At which pressure does the band gap of InGaZnO4 (R3m) come to 1.499 eV, within 0.009 eV? This is answered with calculations using MS-B86bl in VASP. All structures used here had first been relaxed with r2SCAN. The choice is limited to 0, 2.5, 5 and 10 GPa, because runs were possible only at these settings.

The first run, at 0 GPa, gives 1.446 eV. With the first run at the limit of the range and its value too low, only the settings on the far side were left to try. 2.5 GPa came next and gave 1.495 eV. The result lies close enough to 1.499 eV to count as a match, and the search stopped here.